Reaching a target longitudinal speed of sound in ZnS (zinc blende) by varying the pressure

The aim is to find the pressure at which the longitudinal speed of sound of ZnS (zinc blende) reaches 5.83 km/s, within 0.02 km/s. Calculations with PBEsol in Quantum ESPRESSO 7.5 are used to answer this. Only the settings 0, 2.5, 5, 7.5 and 10 GPa were available for the runs.

A first calculation at 0 GPa returns 5.46 km/s. The opening run sat at one end of the available settings, and the value it produced was too low. The remaining candidates all lie on one side, so 2.5 GPa comes next. Its result is 5.60 km/s.

According to a straight line through the previous two runs, the target lies at about 6.6 GPa. At 7.5 GPa, the setting closest to this, the calculation gives 5.83 km/s. This meets the target of 5.83 km/s within the tolerance, so the search stops after three runs.